**Screening of crystals that contain zirconium for a target transverse speed of sound**

Among 11 crystals that contain zirconium, the aim was to find one with a transverse speed of sound of 4.2 km/s within 0.1 km/s. The transverse speed of sound was calculated for one candidate at a time with r2SCAN in the unnamed code. Earlier calculations had given the volume per atom of every candidate. These values are collected in the following table.

```
candidate,structure,volume per atom (Å³)
Ba2ZrTaO6,Fm-3m,14.28
ZrPtSi,half-Heusler,18.98
Zr3AlN,Cmcm,17.50
ZrIr3,Cu3Au type,15.46
Zr2Mo2CN,I-4m2,14.41
ZrBe5,P6/mmm,10.40
Ce3ZrO8,Pm-3m,12.77
ZrHfC2,P4/mmm,12.78
ZrHf2TaN4,I-4m2,11.44
ZrTaSi2,R-3m,18.19
ZrNb3N4,P-6m2,10.96
```

The choice was guided by earlier results for crystals that contain zirconium, in which a larger volume per atom mostly went with a lower transverse speed of sound. Starting with ZrBe5, we obtained 5.8 km/s. As the last result was too high, the search moved to a larger volume per atom and took ZrIr3 (15.46 Å³), giving 3.0 km/s. The straight line through the previous two results reached the target at a volume per atom of about 13.29 Å³. Among those left, ZrHfC2 was nearest, at 12.78 Å³, and its result was 4.4 km/s. Since the value exceeded the target, the next candidate had a larger volume per atom. This was Ba2ZrTaO6 (14.28 Å³), which gave 3.6 km/s. The search ended without a match. From the results obtained and the rule that guided the search, the volume per atom of the wanted crystal was expected to lie between 12.78 Å³ and 14.28 Å³, but none of the untried candidates fell in that range. The closest result was that of ZrHfC2, at 4.4 km/s.